Share of Se replaced by S and the band gap of La2Se2O (P2_1/c)

Calculations with HSE06 in VASP 6.6.1 show at which share of Se replaced by S the band gap of La2Se2O (P2_1/c) comes to 3.11 eV, within 0.01 eV. The crystal structures had been relaxed with PBEsol before these calculations. Only the settings 0, 12.5, 62.5, 87.5 and 100 % are available for runs.

First, a run at 100 %. It gives 3.31 eV. The search started from an extreme setting. That run gave a value that was too high. All remaining settings therefore lie on one side. The next choice was 62.5 %, which gave 3.09 eV.

The results at 62.5 % and 100 % lie on either side of the target. The next setting, 87.5 %, lies between them. It gives 3.14 eV. Two neighbouring settings, 62.5 % and 87.5 %, bracket the target of 3.11 eV. Their results both fall outside the tolerance. No other settings lie between them. The best is 62.5 %, with 3.09 eV. Interpolating in a straight line gives about 72 %.